## Finding a given volume per atom among crystals of space group P4mm

Among 11 crystals of space group P4mm, the aim is one with a volume per atom of 13.0 Å³, within 1.0 Å³. Candidates are calculated one after another with PBE in the unnamed plane-wave code. Each candidate's mean atomic mass is known beforehand and listed here.

```
candidate,mean atomic mass (u)
Ti4H,38.5
Bi2Se3,131.0
BiAsSe,121.0
Be4Ga2C,26.8
YGa3Te,85.1
BaTiO3,46.6
Ca3Si2N,31.7
Cs3KSb,111.9
Lu2SiBr2,107.6
BaMg3H3,30.5
Nb3B5,41.6
```

Earlier results for crystals of space group P4mm point to a rule that holds for most of them: a higher mean atomic mass goes with a larger volume per atom. The candidates were picked on that basis. The first candidate is YGa3Te, with a volume per atom of 25.1 Å³. Above the target. BaTiO3 has a lower mean atomic mass, 46.6 u, and gives 13.3 Å³. So the answer is BaTiO3: its value of 13.3 Å³ is close enough to 13.0 Å³.